Screening crystals of space group Cm that contain arsenic by band gap

Which of 15 crystals of space group Cm that contain arsenic has a band gap of 0.42 eV, within 0.06 eV? To find out, I calculated the band gap of the candidates one at a time with r2SCAN in GPAW.

The table below lists the mean nearest-neighbour distance of each candidate, as known from earlier calculations.

| candidate | mean nearest-neighbour distance (Å) |
|---|---|
| Al2GaCd3As3Se3 | 2.49 |
| GaAl3As4 | 2.46 |
| In4As3P | 2.60 |
| AlGaIn4As6 | 2.56 |
| TaNb3As2P2 | 2.56 |
| Ga5InAs3P3 | 2.42 |
| TaNbWMoAs8 | 2.58 |
| TaNbMo2As8 | 2.58 |
| TaNbW2As8 | 2.58 |
| GaIn3Sb2As2 | 2.60 |
| Ga4SbAs3 | 2.48 |
| Al2GaBAs4 | 2.28 |
| AlIn5As3P3 | 2.53 |
| In6Sb2As2PN | 2.50 |
| Al8AsP7 | 2.38 |

To choose the next candidate, I relied on earlier results for crystals of space group Cm that contain arsenic: those with a larger mean nearest-neighbour distance mostly show a smaller band gap. For Ga5InAs3P3, the first candidate, the result was 1.11 eV. To bring the value down, the next crystal needed a larger mean nearest-neighbour distance. I took AlIn5As3P3, with 2.53 Å, and the result was 0.77 eV. That is too high, so I took a crystal with a larger mean nearest-neighbour distance next: TaNbWMoAs8, with a mean nearest-neighbour distance of 2.58 Å. It gave 0.00 eV. Since this falls short of the target, I turned to a crystal with a smaller mean nearest-neighbour distance, namely AlGaIn4As6 (2.56 Å), and obtained 0.46 eV. This crystal is therefore the one sought, found after four runs.